**Which of the crystals that contain iron has the desired mean nearest-neighbour distance?**

Which of the 12 crystals that contain iron has a mean nearest-neighbour distance within 0.040 Å of 1.632 Å? I calculated the candidates in turn with rVV10, using the unnamed code.

For guidance, the table gives the known mean atomic mass of every candidate.

| candidate | structure | mean atomic mass (u) |
|---|---|---|
| MnFePBr | Pmm2 | 55 |
| FeBrCl | P3m1 | 57 |
| FeSe | Cmme | 67 |
| Ga2Fe2O5 | P-3m1 | 37 |
| MnFeH4O4 | P2/m | 18 |
| TiFeTe4 | P2/m | 102 |
| FeSbSe2S2 | P-6m2 | 67 |
| Ga2Fe2S5 | P-3m1 | 46 |
| FeBN2 | P-6m2 | 24 |
| FeCl2 | C2/m | 42 |
| NbFeSe2S2 | P-6m2 | 62 |
| VFeSe2S2 | P-6m2 | 55 |

Earlier results for crystals that contain iron show that those with a higher mean atomic mass mostly also have a larger mean nearest-neighbour distance, and this is used to guide the choice of candidates.

The first candidate is MnFePBr, with a calculated mean nearest-neighbour distance of 2.339 Å. That is too high, so the next candidate should have a lower mean atomic mass: MnFeH4O4, at 18 u. It gave 1.218 Å. A linear estimate from the last two points places the target near a mean atomic mass of 32 u. The closest remaining candidate is Ga2Fe2O5, at 37 u, which yielded 1.968 Å. A linear estimate from the last two results points to a mean atomic mass near 28 u. The closest remaining candidate is FeBN2, at 24 u, which gives 1.632 Å. That matches the target of 1.632 Å, so this crystal is the one looked for.